The task is to find the pressure at which the density of GeSb2Se4 (I-4m2) reaches 6.49 g/cm³, within 0.03 g/cm³. Each run is a PET-OMAD-S calculation in UPET 0.3.1. The workflow accepts 0, 2, 4, 6 and 8 GPa as settings and no others.

Starting at 0 GPa, the run returns 5.93 g/cm³.

2 GPa is chosen next because the value is too low and pressure raises the density. The calculation returns 6.13 g/cm³.

The linear estimate from the last two runs is about 5.6 GPa. The run at 6 GPa, the closest available setting, gives 6.47 g/cm³.

This value is close enough to the target, and the search stops here.